For SnSiO4 (I-4), the aim is to find the strain along [001] under uniaxial stress at which the volume per atom comes to 17.771 Å³, within 0.009 Å³, using r2SCAN calculations in VASP. Only the settings -3.6, -2.4, -1.2 and 0 % were available for the runs.

Starting at 0 %, the calculation gives 17.876 Å³. It is known that stretching a crystal usually gives it more volume. With the present value too high, the next run therefore uses −1.2 %, which yields 17.825 Å³. A straight line through the last two runs reaches the target at about −2.5 %. The nearest available setting is −2.4 %, and it gives 17.765 Å³. Here the tolerance is met, and the search stops after three runs in total.